# Finding the biaxial strain in the (110) plane that gives Ba2TiNbO6 (P4/mmm) a chosen mean nearest-neighbour distance

We want to find the biaxial strain in the (110) plane at which Ba2TiNbO6 (P4/mmm) has a mean nearest-neighbour distance of 2.153 Å, with a tolerance of 0.002 Å. To do this, we run LDA calculations in SIESTA at several settings. The calculations can only be run at the following settings: -2, -1, 0, +1 and +2 %.

Our first calculation is at +1 %. The result is 2.163 Å. The result so far is too high. Since stretching a crystal usually moves its atoms apart, the next setting should lie on the side that corrects this, so we ran −1 %, which gave 2.140 Å.

From a linear estimate based on the last two runs, about +0.1 % should reach the target. The closest setting available is 0 %, giving 2.152 Å. This meets the target within the tolerance, and the search stops here. All together, three runs were made.